## Finding the strain along [001] under uniaxial stress that gives BaSrZr2O6 (Imm2) the density we want

Our goal here is a density of 5.61 g/cm³ for BaSrZr2O6 (Imm2), within 0.01 g/cm³. We vary the strain along [001] under uniaxial stress and calculate each setting with SevenNet-l3i5 in SevenNet. The runs are limited to -1.2, 0, +1.2 and +2.4 %, and nothing in between.

Running first at +2.4 %, we get 5.56 g/cm³.

Right now we are too low. Here the physics helps: stretching a crystal usually lowers its density. That points us to +1.2 %, which gives 5.59 g/cm³.

The linear estimate from the last two runs puts the target at about +0.4 %. So we go to 0 %, the nearest setting we have, which gives 5.61 g/cm³.

That falls inside the tolerance around the target, and we are done after three runs.